Matching a target Fermi velocity within crystals that contain cobalt

This entry records a search among 10 crystals that contain cobalt for a Fermi velocity of 2.92 ×10⁵ m/s, within 0.04 ×10⁵ m/s. I run revPBE in GPAW 26.7.0 for one candidate at a time. Before these calculations I relaxed the structures with PBE.

Each candidate is listed with its mean atomic mass, known beforehand.

| candidate | structure | mean atomic mass (u) |
|---|---|---|
| AlCdCoRu | P4mm | 74.85 |
| AlCoRuSn | P4mm | 76.42 |
| Co2NiIr | Pmmm | 92.19 |
| FeCoB2 | Amm2 | 34.10 |
| Fe2CoSi | P4/mmm | 49.68 |
| YCoC2 | Amm2 | 42.97 |
| AlInCoRu | P4mm | 75.45 |
| MnCo2Pd | P4mm | 69.81 |
| FeCoNi2 | F-43m | 58.04 |
| TiVCo2 | Pmm2 | 54.17 |

In earlier results for crystals that contain cobalt, the mean atomic mass and the Fermi velocity mostly rise together, with a higher mean atomic mass usually meaning a higher Fermi velocity. This guides my choice.

For FeCoB2, the first candidate, I get 2.06 ×10⁵ m/s. To bring the value up I go to a higher mean atomic mass: FeCoNi2 at 58.04 u gives 2.25 ×10⁵ m/s. The value falls short, so the next candidate is AlInCoRu, with the higher mean atomic mass of 75.45 u. I get 2.97 ×10⁵ m/s. Drawing a straight line through the two most recent results, the target corresponds to a mean atomic mass of roughly 74.24 u. Of the candidates left, AlCdCoRu (74.85 u) is nearest, and its result is 2.89 ×10⁵ m/s. That matches the target of 2.92 ×10⁵ m/s, so the search ends here after four runs.